We determine, through calculations with PBE+D3(BJ) in VASP 6.6.1, the biaxial strain in the (0001) plane at which the volume per atom of HfVPtTe6 (P3m1) equals 26.256 Å³ within 0.030 Å³. Runs were possible at -0.75, 0, +0.75 and +1.5 % and at no other settings, which limits the question to these points.

At 0 %, the initial run gives 26.016 Å³.
The value so far was too low. Because stretching a crystal usually gives it more volume, the next run used +0.75 %, which gave 26.253 Å³.
This meets the target of 26.256 Å³ within the tolerance, and the search stops.